For Fe3Co7 (Amm2), the aim is to locate the biaxial strain in the (001) plane at which the volume per atom equals 11.322 Å³ within 0.010 Å³. The runs below were done with EAM in LAMMPS. Calculations for this entry are available only at -1, 0, +1 and +2 %.

The opening run is made at 0 % and comes out at 11.197 Å³. Given that stretching a crystal usually gives it more volume, a result that is too low calls for a move toward +1 %. The run there gives 11.289 Å³. Since the target has not yet been reached, the search continues in the same direction to +2 %, where the result is 11.362 Å³. Although +1 % and +2 % are adjacent settings whose results enclose the target of 11.322 Å³, neither falls within the tolerance, so the search finds no match. Of the two, +1 % comes closest at 11.289 Å³. A linear interpolation between them suggests the target would be reached near +1.5 %.